Searching crystals that contain selenium for a given band gap

Among 9 crystals that contain selenium I want to find one with a band gap of 1.12 eV, within 0.08 eV. The band gap is computed with GLLB-SC in GPAW 26.7.0 for one candidate after another. For the structures I relied on a prior relaxation with r2SCAN, a separate method from the one behind these numbers.

The following table gives the mean atomic mass of the candidates, which is known beforehand.

```
candidate       structure  mean atomic mass (u)
MgSe            rock salt                  51.6
GaAgSe2             I-42d                  83.9
Pb4TeSeS2            Fmm2                 137.4
Mg3ZnCd4Te5Se3         Pm                  91.4
Zn3CdSe4            P-43m                  78.1
Mg5PbSe4S2             Cm                  59.1
MgCdSeS              P3m1                  61.9
MgCd2Se3             P3m1                  81.0
Zn4TeSeS2              Pm                  66.5
```

Within crystals that contain selenium, earlier results point to a trend: the mean atomic mass and the band gap mostly move in opposite directions. I choose the next candidate with this in mind. To begin, I calculate MgSe and obtain a band gap of 3.94 eV. Since the value lies above the target, I choose a crystal with a higher mean atomic mass. This is Pb4TeSeS2 (137.4 u), which gives 1.17 eV. The result lies within the tolerance of the target, which makes this the crystal I wanted.